We want to find the strain along [001] under uniaxial stress at which Fe2Ni8PdPt (Pm) has a density of 10.492 g/cm³, within 0.004 g/cm³. The runs are done with SevenNet-l3i5, using SevenNet. It is worth stating the constraint explicitly: the only settings available for runs are -4.5, -3, -1.5 and 0 %.

We begin at 0 % and obtain 10.427 g/cm³. The value so far is too low. Since stretching a crystal usually lowers its density, the next setting should lie on the side this indicates, and so we take -1.5 %, which gives 10.461 g/cm³.

A linear estimate from the last two runs puts the target at roughly -2.9 %. The nearest setting is -3 %, which gives 10.490 g/cm³. With this the target of 10.492 g/cm³ is reached within the tolerance, and the search ends after three runs.

The table below lists every run described above, in the order in which they were made.

| strain (%) | density (g/cm³) |
|---|---|
| 0 | 10.427 |
| -1.5 | 10.461 |
| -3 | 10.490 |